This search concerns GaInN2 (P3m1). We want the strain along [1-100] under uniaxial stress at which its density is 6.527 g/cm³, within 0.008 g/cm³. All runs use MACE-MPA-0 in MACE 0.3.16. The available settings are -4.5, -3, -1.5 and 0 %. No other values can be used.

The search starts at 0 %, with a result of 6.380 g/cm³. With -1.5 % we get 6.431 g/cm³. We chose this setting because the last value was too low and stretching a crystal usually lowers its density. We draw a straight line through the last two results. It meets the target at about -4.3 %. We run at -4.5 %, the closest setting we have, and get 6.531 g/cm³. This lies within the tolerance. The search took three runs.